### Crystals of three elements: locating a crystal with a chosen minimum direct gap

Target: a minimum direct gap of 3.211 eV, within 0.100 eV. Candidates: 15 crystals of three elements. Method: HSE06 in the unnamed plane-wave code, one candidate per run. Before these calculations, all structures had been relaxed with r2SCAN.

For each candidate, the known mean atomic mass is given below.

| candidate | structure | mean atomic mass (u) |
|---|---|---|
| HgCdTe2 | Pmc2_1 | 142 |
| HfSn3O8 | C222 | 55 |
| ZnGa2O4 | spinel | 38 |
| AlAuS2 | I-42d | 72 |
| CdSiAs2 | I-42d | 73 |
| YGa2N3 | P2_1/m | 45 |
| ScCuS2 | I-42d | 43 |
| Sc2SnTe | I-42d | 84 |
| Ga3B2P5 | R3m | 39 |
| Hf2GeN4 | P-3m1 | 69 |
| Mg2TeSe | I-42d | 64 |
| AgC2N3 | Cmcm | 29 |
| MgZnO2 | R3m | 30 |
| TiRu2Si | Heusler | 70 |
| GaAlP2 | P3m1 | 40 |

The choice follows a trend from earlier results for crystals of three elements: where the mean atomic mass is higher, the minimum direct gap is mostly smaller. The search begins with HfSn3O8, which gives 4.280 eV. Too high, so a crystal with a higher mean atomic mass is tried: CdSiAs2, at 73 u, which gives 1.433 eV. A linear estimate from the last two results points to a mean atomic mass near 62 u. The closest remaining candidate is Mg2TeSe (64 u). Its result is 3.221 eV. The tolerance is met. The search is complete after three runs.